Goal: among 9 crystals of three elements, find one with a band gap of 1.33 eV within 0.20 eV. Each candidate is calculated in turn with revPBE using Quantum ESPRESSO. Each candidate's formation energy, known from earlier calculations, is shown in the table.

```json
[
  {"candidate": "GeSn2C", "structure": "P-4m2", "formation energy (eV/atom)": 0.638},
  {"candidate": "LiInSe2", "structure": "I-42d", "formation energy (eV/atom)": -0.862},
  {"candidate": "TiSiO4", "structure": "I-4", "formation energy (eV/atom)": -2.836},
  {"candidate": "LiInS2", "structure": "I-42d", "formation energy (eV/atom)": -0.921},
  {"candidate": "TiTaCu2", "structure": "Pmmm", "formation energy (eV/atom)": 0.038},
  {"candidate": "TiNbCu2", "structure": "Pmmm", "formation energy (eV/atom)": 0.010},
  {"candidate": "LiInTe2", "structure": "I-42d", "formation energy (eV/atom)": -0.665},
  {"candidate": "CoRu2W", "structure": "P-6m2", "formation energy (eV/atom)": 0.155},
  {"candidate": "LaLuO3", "structure": "P3m1", "formation energy (eV/atom)": -3.305}
]
```

Among crystals of three elements, earlier results show that a higher formation energy mostly goes with a smaller band gap, and the choice follows this.

The first candidate is TiSiO4, and its band gap comes out as 3.99 eV. That is too high, so a crystal with a higher formation energy is next: LiInSe2, whose formation energy is −0.862 eV/atom. It gives 1.61 eV. From the last two results, a straight line points to a formation energy near −0.630 eV/atom. Running LiInTe2, at −0.665 eV/atom, gives 1.39 eV. The search ends here, after three runs: this crystal meets the target, 1.33 eV.